### On the choice of share of Cl replaced by Br that gives MgCl2 (single layer) a desired electron affinity

For MgCl2 (single layer), the aim is to find the share of Cl replaced by Br at which the electron affinity comes to 2.60 eV within 0.01 eV. Calculations with r2SCAN, carried out in VASP, settle the matter. Runs are possible at no settings other than 0, 25, 75 and 100 %, so the question can be answered only to within the spacing of this set.

The first run, at 75 %, gives 2.77 eV. The value so far lies above the target, but one run alone does not reveal the direction in which to move, so a second is made at 100 %, giving 2.78 eV.

The last step went the wrong way, so the next run is made on the other side, at 25 %. It gives 2.60 eV. That is close enough to 2.60 eV, so no further run is needed.